# Matching a target mean nearest-neighbour distance within a set of crystals that contain selenium

Goal: a mean nearest-neighbour distance of 2.54 Å, within 0.02 Å. Candidates: 12 crystals that contain selenium. Method: PBEsol in VASP, one candidate per run. Known in advance: the mean atomic mass of each candidate. Here it is:

```
candidate            mean atomic mass (u)
Au2Pd10SeS (I4/mmm)                   112
Co2SeS (P-6m2)                         57
Zn2Be2Te2SeS (P3m1)                    64
In4Cu4Se5S3 (Imm2)                     75
MgCdSe2 (P-4m2)                        74
Ge4SeS7 (R3m)                          49
Mg7CdTe2Se2S4 (Pm)                     51
TiSnSe4 (Cmmm)                         80
Mg8Se3S5 (P3m1)                        37
Li2GePbSe4 (I-4)                       76
HfSn3Se8 (Pm-3m)                       97
MgGeTeSe (P4/mmm)                      76
```

Among crystals that contain selenium, earlier results link mean atomic mass and mean nearest-neighbour distance: those with a higher mean atomic mass mostly have a larger mean nearest-neighbour distance. This helps us pick.

The first candidate is Zn2Be2Te2SeS. Its mean nearest-neighbour distance comes out at 2.36 Å.

This is too low. So the next crystal should have a higher mean atomic mass. We take TiSnSe4, with mean atomic mass 80 u. It gives 2.55 Å.

So the search ends with this crystal, close enough to 2.54 Å.